# Crystals of space group Imm2 that contain nitrogen: screening for a given formation energy

This page records a search among 11 crystals of space group Imm2 that contain nitrogen for a formation energy of −1.964 eV/atom (tolerance 0.060 eV/atom). Calculations were done one by one with PET-OMAD-S in UPET 0.3.1.

The volume per atom of each candidate is already known from earlier calculations, and I list it in the table below.

```
candidate   volume per atom (Å³)
InB2PN2                   16.369
HfTi7N4                   12.428
ZrHfTiN3                  10.876
LuYGaN3                   12.296
GaIn2AsN2                 17.511
Al2GaSb2N                 21.364
Al2Ga3Sb4N                23.972
Al2InAsN2                 15.212
HfTaN2                    11.123
Sc3GaInN5                 11.124
YScAlN3                   11.388
```

Among crystals of space group Imm2 that contain nitrogen, a larger volume per atom has mostly gone with a higher formation energy in earlier results, so I let that guide which candidate to try.

The first candidate is GaIn2AsN2, and its formation energy comes out as −0.024 eV/atom. That is too high, so next is a crystal with a smaller volume per atom: ZrHfTiN3, with 10.876 Å³. It gives −1.927 eV/atom. That matches the target of −1.964 eV/atom within the tolerance, so this crystal is the one, found after two runs.